### The biaxial strain in the (110) plane at which Fe2CoGe (F-43m) attains a prescribed magnetocrystalline anisotropy per volume

We search for the biaxial strain in the (110) plane that gives Fe2CoGe (F-43m) a magnetocrystalline anisotropy per volume of 0.189 MJ/m³ within 0.020 MJ/m³. The magnetocrystalline anisotropy per volume is calculated with PBEsol in VASP 6.6.1. Only the settings -2, -1, 0, +1 and +2 % are available for calculation.

The first run, at 0 %, gives 0.000 MJ/m³. This value is too low. One run does not show which way to move, so a second run is made at -2 %. It gives 0.189 MJ/m³. The deviation from 0.189 MJ/m³ is within the tolerance. In total, the search took two runs.